Sheets that contain tellurium screened for a target electron affinity

Target: electron affinity of 4.338 eV, within 0.030 eV, among 9 sheets that contain tellurium. Method PBEsol+D3, program SIESTA, one candidate per run. Geometries: relaxed earlier with PBE+D3(BJ).

Earlier calculations give the band gap of all candidates. They are collected in the following table.

```
candidate             form  band gap (eV)
BiSb5Te6Se3   single layer           0.73
BiSb3Te6          2 layers           0.45
BiSbTe3           2 layers           0.48
Bi2Sb2Te3Se3      2 layers           0.37
As2Te3        single layer           0.68
GaTe              3 layers           0.66
BiSb3Te4Se2       2 layers           0.42
In2Te5            2 layers           0.85
BiSbTeSe2         3 layers           0.44
```

Previous results show that, for sheets that contain tellurium, the band gaps and electron affinities mostly move in opposite directions: a larger band gap goes with a smaller electron affinity. The choice was made accordingly.

For BiSbTeSe2, taken first, the electron affinity is found to be 4.895 eV. Above target, hence a candidate with a larger band gap: BiSb5Te6Se3 (band gap 0.73 eV) gives 4.275 eV. A straight line through the last two results puts the target at a band gap of about 0.70 eV. Of those left, As2Te3 comes nearest (0.68 eV) and gives 4.095 eV. As2Te3 does not follow the rule of thumb: its result moved away from the target. Factors besides the band gap matter. Search continued. To raise the value, BiSbTe3 is calculated (band gap 0.48 eV, smaller): 4.358 eV. This crystal is the one sought, and the search ends here.